We search 12 crystals that contain hafnium for a formation energy of −1.72 eV/atom, within 0.07 eV/atom, with one PBEsol calculation in the unnamed code per candidate. Previously calculated volumes per atom of the candidates are given in the table below.

| candidate | volume per atom (Å³) |
|---|---|
| HfNb3N4 (Imm2) | 10.888 |
| HfTaNb2C4 (I-4m2) | 11.257 |
| Zr3HfNb2N6 (P3m1) | 11.283 |
| HfTi2NbN4 (C2/m) | 10.160 |
| Hf3Al2MoN2 (P3m1) | 14.771 |
| HfTiSe4 (P-4m2) | 21.799 |
| HfSiO4 (I4_1/amd) | 10.770 |
| Hf2TiC3 (Cmmm) | 11.521 |
| HfZn4SiO8 (I-4) | 12.357 |
| HfTiSi2 (P4/mmm) | 17.399 |
| HfCoSiGe (Pm) | 14.980 |
| HfNbC2 (P-3m1) | 12.239 |

Previous results for crystals that contain hafnium link a larger volume per atom mostly to a higher formation energy, and the choice is based on this. The search begins with HfTaNb2C4, with a formation energy of −0.75 eV/atom. Since the result is too high, we turn to a smaller volume per atom and take HfTi2NbN4 (10.160 Å³). It gives −1.72 eV/atom. The search therefore ends here, with this crystal as the one sought.